Our task is to find, among 13 crystals that contain boron, a crystal with a maximum zone-centre phonon frequency without LO shift of 672.48 cm⁻¹, within 30.00 cm⁻¹. Each candidate gets its own LDA calculation in SIESTA 5.4.2. The table below collects the mean nearest-neighbour distance of each candidate, as earlier calculations give it.

```
candidate         mean nearest-neighbour distance (Å)
BN (Fmm2)                                       1.447
InBPN (P3m1)                                    1.813
AlBSbP (P3m1)                                   2.151
BSb (P3m1)                                      2.244
AgPbB (P6_3/mmc)                                2.544
ScBN2 (P4/mmm)                                  2.071
BP (P-6m2)                                      1.851
AlBP2 (R3m)                                     2.072
AlB2PN2 (Cm)                                    1.591
BAs (P6_3/mmc)                                  1.947
BN (R3m)                                        1.447
B2PN (P-6m2)                                    1.684
B2PN (P3m1)                                     1.681
```

If we look at earlier results for crystals that contain boron, a larger mean nearest-neighbour distance mostly comes with a lower maximum zone-centre phonon frequency without LO shift. We choose the next candidate with that in mind.

We begin with InBPN and get 952.89 cm⁻¹.

That is too high, so we pick a crystal with a larger mean nearest-neighbour distance: AlBP2, at 2.072 Å, which gives 723.47 cm⁻¹.

A straight line through the last two results aims at a mean nearest-neighbour distance near 2.130 Å. So we run AlBSbP, whose mean nearest-neighbour distance of 2.151 Å is the closest left, and get 677.43 cm⁻¹.

That matches what we want, so this crystal is our answer.